# Search over strain along [0001] under uniaxial stress for a chosen mean nearest-neighbour distance in Mg2Cd3Te5 (R3m)

Question: at which strain along [0001] under uniaxial stress does the mean nearest-neighbour distance of Mg2Cd3Te5 (R3m) reach 2.7997 Å, within 0.0010 Å? Answered by calculations with r2SCAN in VASP. Settings that can be run are limited to -2, -1, 0, +1 and +2 %.

At 0 % the first run gives 2.8139 Å.

With the value too high, -2 % is taken next, since stretching a crystal usually moves its atoms apart. Obtained: 2.8002 Å.

The target was 2.7997 Å, and this result is within tolerance. Done.